**Searching sheets that contain hydrogen for a target ionisation energy**

This search goes through 12 sheets that contain hydrogen looking for an ionisation energy of 4.02 eV, within 0.08 eV. We run r2SCAN+D3(BJ) in VASP on one candidate at a time. We already have the band gap for all candidates from earlier work, as follows.

```json
[
  {"candidate": "MgAl2H8", "form": "3 layers", "band gap (eV)": 5.283},
  {"candidate": "AlHO2", "form": "single layer", "band gap (eV)": 5.004},
  {"candidate": "SiH", "form": "5 layers", "band gap (eV)": 2.288},
  {"candidate": "LiHO", "form": "3 layers", "band gap (eV)": 4.620},
  {"candidate": "SnH4N2F2", "form": "single layer", "band gap (eV)": 4.333},
  {"candidate": "Mg2H2O3", "form": "2 layers", "band gap (eV)": 3.444},
  {"candidate": "MgCdH4O4", "form": "single layer", "band gap (eV)": 3.211},
  {"candidate": "MgH2O2", "form": "single layer", "band gap (eV)": 4.023},
  {"candidate": "ScHO2", "form": "single layer", "band gap (eV)": 4.733},
  {"candidate": "ZnCdH4O4", "form": "2 layers", "band gap (eV)": 2.737},
  {"candidate": "CaH2O2", "form": "single layer", "band gap (eV)": 4.455},
  {"candidate": "CdH2O2", "form": "3 layers", "band gap (eV)": 2.461}
]
```

For sheets that contain hydrogen, past results suggest that a higher ionisation energy usually comes with a larger band gap. We pick candidates with that in mind.

Our first calculation, for LiHO, gives 5.22 eV. The result is above the target, so the next pick has a smaller band gap. That is Mg2H2O3, with 3.444 eV, and it gives 3.99 eV. This is the one we were looking for, found after two runs.